### Strain along [11-20] under uniaxial stress as a means to set the mean nearest-neighbour distance of La4Zr2HfO12 (R-3)

This search seeks the strain along [11-20] under uniaxial stress at which the mean nearest-neighbour distance of La4Zr2HfO12 (R-3) equals 2.1347 Å within 0.0004 Å, computed with PBEsol in VASP. Calculations are available only at -1, 0, +1 and +2 %.

Starting at 0 % gives 2.1310 Å.

With the value too low, the next step follows from physics: stretching a crystal usually moves its atoms apart. Hence +2 %, giving 2.1345 Å. This meets the target of 2.1347 Å within tolerance, ending the search after two runs.